### A target formation energy among crystals that contain magnesium

Using revTPSS in VASP 6.6.1, candidates from 10 crystals that contain magnesium are calculated one after the other until one has a formation energy within 0.08 eV/atom of -1.25 eV/atom.

Known mean atomic mass for all candidates:

| candidate | structure | mean atomic mass (u) |
|---|---|---|
| MgO | rock salt | 20 |
| MgRh | CsCl type | 64 |
| MgSe | NiAs type | 52 |
| MgScAg2 | Heusler | 71 |
| Mg4Te3Se | P-43m | 70 |
| Mg4Si2GeSnN8 | P1 | 29 |
| Mg2NbAlO6 | Fm-3m | 26 |
| NaMgSb | P4/nmm | 56 |
| Mg3TeO2 | P-3m1 | 39 |
| Mg2ZnCdS2O2 | Pm | 40 |

For crystals that contain magnesium, past results show a higher mean atomic mass usually together with a higher formation energy. Candidates are picked accordingly. The search starts with Mg2ZnCdS2O2, whose formation energy comes out at -1.43 eV/atom. The result lies below the target, so the search moves to a higher mean atomic mass. MgSe (NiAs type), at 52 u, gives -1.36 eV/atom. The two most recent results, joined by a straight line, point to a mean atomic mass of roughly 71 u. MgScAg2, with 71 u, is the nearest remaining candidate, and its calculation gave -0.26 eV/atom. A linear estimate from the last two results places the target near a mean atomic mass of 54 u. The closest remaining candidate is NaMgSb (56 u), which gives -0.55 eV/atom. The search ends here with no match after four runs. Going by the results so far and the rule that guided the search, the wanted crystal should have a mean atomic mass between 52 u and 56 u, but none of the untried candidates falls in that range. The closest result was for MgSe (NiAs type), at -1.36 eV/atom.